Which of 11 crystals of three elements reaches an effective hole mass of 0.631 mₑ, to within 0.030 mₑ? Candidates are calculated in turn with GLLB-SC in GPAW 26.7.0. The crystal structures had been relaxed beforehand with PBEsol. Earlier calculations provide the band gap of all candidates, as summarized below.

```
candidate  structure  band gap (eV)
Si5SnC6         P3m1          1.638
Al5GaN6         P3m1          5.449
Si5SnC6           Cm          1.876
SrMgSe2         R-3m          4.266
Ca2PCl          R-3m          3.057
CdSiAs2        I-42d          1.320
ScAgSe2        P-3m1          1.496
MgZnSe2         P3m1          2.944
Mg5Te4Se         I-4          4.490
AgHS          Pmc2_1          2.124
GaInP2           R3m          1.485
```

Earlier results show a trend among crystals of three elements: the band gap and the effective hole mass mostly rise together, so a larger band gap points to a larger effective hole mass. The candidates are chosen accordingly.

The search opens with Si5SnC6 (Cm), at 0.554 mₑ.

This is too low, so a crystal with a larger band gap is next: AgHS, with 2.124 eV. It gives 0.613 mₑ.

The search therefore ends here, with this crystal as the one sought.